# The volume per atom of crystals of space group P6_3mc and the search for a set value

We have 12 crystals of space group P6_3mc. We want one whose volume per atom is 12.14 Å³, give or take 0.80 Å³. The volume per atom comes from r2SCAN calculations in VASP, one crystal after another. Known in advance: the mean atomic mass of each candidate. Here it is:

| candidate | mean atomic mass (u) |
|---|---|
| KSnAs | 77.6 |
| In2BN3 | 47.1 |
| NaSnP | 57.6 |
| La7Ni3 | 114.8 |
| TaSbC2 | 81.7 |
| Mg3TeSe2 | 59.7 |
| LiSnN | 46.6 |
| CrN | 33.0 |
| RuWCN | 77.7 |
| Si2GeC3 | 27.5 |
| MgPbSe2 | 97.4 |
| HfSi2C3 | 45.1 |

We use a trend from earlier results. In crystals of space group P6_3mc, the volume per atom is mostly larger when the mean atomic mass is higher. The search begins with Mg3TeSe2, which gives 28.55 Å³. Since the result is too high, we choose a crystal with a lower mean atomic mass. This is Si2GeC3, at 27.5 u. Its result is 10.85 Å³. A straight line through the last two results reaches the target at a mean atomic mass near 29.8 u. The closest candidate still left is CrN (33.0 u), which gives 8.13 Å³. This is further from the target, not closer. So mean atomic mass does not explain everything. The search continues after CrN. Since the result is too low, we choose a crystal with a higher mean atomic mass. This is HfSi2C3, at 45.1 u. Its result is 12.11 Å³. The result is within the tolerance of the target. We have found the crystal.